I want to find the strain along [010] under uniaxial stress at which FeOsSb3As (Pm) has a density of 9.54 g/cm³, within 0.01 g/cm³. For this I use SevenNet-l3i5 in SevenNet 0.13.0. The runs I have available cover -3, -1.5, 0, +1.5 and +3 % and nothing in between.

At 0 % I obtain 9.69 g/cm³.
The current result is too high. I use the fact that stretching a crystal usually lowers its density, so +3 % is the natural next step. It gives 9.55 g/cm³.
This is near enough to 9.54 g/cm³, and the search is finished.